### Dependence of the volume per atom of GaAs (zinc blende) on biaxial strain in the (110) plane

For GaAs (zinc blende), the biaxial strain in the (110) plane was sought at which the volume per atom equals 24.410 Å³ to within 0.050 Å³, using tblite with GFN1-xTB. No settings other than -1.5, -0.75, 0, +0.75 and +1.5 % are accessible in the calculations.

Starting at 0 % gave 24.086 Å³. As the result is too low and stretching a crystal usually gives it more volume, the search was moved accordingly. With +1.5 %, 24.569 Å³ was obtained. A straight line through the last two runs reaches the target at about +1.01 %. The nearest available setting, +0.75 %, gave 24.322 Å³. No setting meets the target. The target of 24.410 Å³ lies between the results for the neighbouring settings +0.75 % and +1.5 %, but neither is within the tolerance. The closest result, 24.322 Å³, was obtained with +0.75 %. Linear interpolation between the two results reaches the target at about +1.02 %.